For ZnTe (zinc blende), the density should come to 7.0 g/cm³, within 0.1 g/cm³, and the task is to find the share of Zn replaced by Hg that does this. Calculations are made with PBEsol in the unnamed plane-wave code. The calculations can be set up at 0, 25, 50, 75 and 100 %, and at no other settings.

First run: at 75 %, the value is 7.5 g/cm³. That is higher than wanted. A second run at 100 %, to find the direction, gives 7.9 g/cm³. The straight line through the two latest points crosses the target at roughly 44 %. At 50 %, the nearest setting, the value is 7.0 g/cm³. With this result inside the tolerance, the search is complete after three runs.